## Determination of the pressure at which TiO2 (I4_1/amd) attains a target maximum zone-centre phonon frequency without LO shift

The aim was to find the pressure for which the maximum zone-centre phonon frequency without LO shift of TiO2 (I4_1/amd) equals 634.61 cm⁻¹ to within 2.00 cm⁻¹. To this end, PBEsol calculations were run with Quantum ESPRESSO. Only the settings 0, 2.5, 5 and 7.5 GPa can be used for the runs.

The first run, at 0 GPa, gave 619.58 cm⁻¹. A value below the target was obtained in the first run, which used a setting at one end of the range. The search is therefore continued on the one remaining side, with 5 GPa. The result is 637.79 cm⁻¹. The target falls between the values obtained at 0 GPa and 5 GPa. An intermediate run at 2.5 GPa gave 629.01 cm⁻¹. The search is ended without a suitable setting. For the neighbouring settings 2.5 GPa and 5 GPa, results on either side of 634.61 cm⁻¹ were obtained, and neither lies within the tolerance. The nearest result, 637.79 cm⁻¹, was given by 5 GPa. Linear interpolation between the two places the target at about 4.1 GPa.